Tuning the minimum direct gap of Si5Sn (I-4m2) by biaxial strain in the (001) plane

Using GPAW with r2SCAN, I determine at which biaxial strain in the (001) plane the minimum direct gap of Si5Sn (I-4m2) is 0.445 eV, to within 0.020 eV. I can run the calculations only at the following settings: -3, -1.5, 0, +1.5 and +3 %.

Run 1 is at 0 %. It gives 0.489 eV. This is too high. With only one run, I cannot tell which way to go, so I try -3 % next. It gives 0.578 eV.

A straight line through the last two runs reaches the target at about +1.5 %. The nearest available setting is +1.5 %, which gives 0.439 eV. That meets the target of 0.445 eV within the tolerance, and the search ends after three runs.